# A screen of films that contain tungsten by surface energy

Among 12 films that contain tungsten, the question is which has a surface energy of 2.3 J/m², within 0.1 J/m². To answer it, candidates are calculated in turn with PET-OMAD-S in UPET. Values of the mean nearest-neighbour distance for all candidates, known from earlier calculations, are given here.

| candidate | crystal structure | film | mean nearest-neighbour distance (Å) |
|---|---|---|---|
| VW(100) | Cmmm | 6.2 Å | 2.53 |
| WMo6(001) | C2/m | 10.4 Å | 2.59 |
| TiWO4(010) | Cmmm | 13.7 Å | 1.94 |
| Pt3W(100) | I4/mmm | 3.9 Å | 2.60 |
| WMoSi2(10-10) | P-3m1 | 10.7 Å | 2.46 |
| TiWSi4(010) | Amm2 | 8.4 Å | 2.52 |
| HfVWC3(11-20) | P3m1 | 4.7 Å | 2.07 |
| TaW2(100) | Fmmm | 6.4 Å | 2.64 |
| WMoSi4(010) | Cmmm | 7.8 Å | 2.54 |
| AlW2(001) | Fmmm | 19.6 Å | 2.67 |
| VWSi2Ge2(110) | P4/mmm | 4.6 Å | 2.50 |
| NbW(100) | Cmmm | 11.3 Å | 2.70 |

Earlier data on films that contain tungsten show a tendency that helps here. Those with a larger mean nearest-neighbour distance mostly also have a higher surface energy, and the next candidate is chosen accordingly.

First calculated is WMo6(001), and the result is 3.3 J/m². Because this is too high, we try WMoSi2(10-10), which has a smaller mean nearest-neighbour distance (2.46 Å), and obtain 2.3 J/m². That is within the tolerance of the target, and this crystal is the one we wanted.